Identifying a crystal of suitable volume per atom among crystals of space group C2

The task is to identify which of 11 crystals of space group C2 reaches a volume per atom of 8.49 Å³ within 0.60 Å³. Calculations with MACE-MPA-0 in MACE 0.3.16 treat one candidate at a time. The following table gives the known mean atomic mass of every candidate.

```
candidate     mean atomic mass (u)
CaCu2GeSe2S2                  57.7
MgCdSi2As2P2                  50.6
Y2TaNbO8                      48.3
MgBe3Ge4P8                    36.9
Rb3KPd6Te8                   108.6
Zn2Ge2AsP3                    55.5
HfSi2O6                       36.7
GeSnO4                        42.6
ScGaSi2O7                     25.7
NaLiB2O4                      14.4
AuPdSn6Bi2                   143.4
```

Earlier results for crystals of space group C2 show that those with a higher mean atomic mass mostly have a larger volume per atom. This guides the choice of candidates.

First, MgBe3Ge4P8 is calculated, giving a volume per atom of 18.82 Å³. The result lies above the target. The search therefore moves to NaLiB2O4, whose mean atomic mass is lower at 14.4 u, and obtains 8.20 Å³. This crystal fulfils the condition, which concludes the search.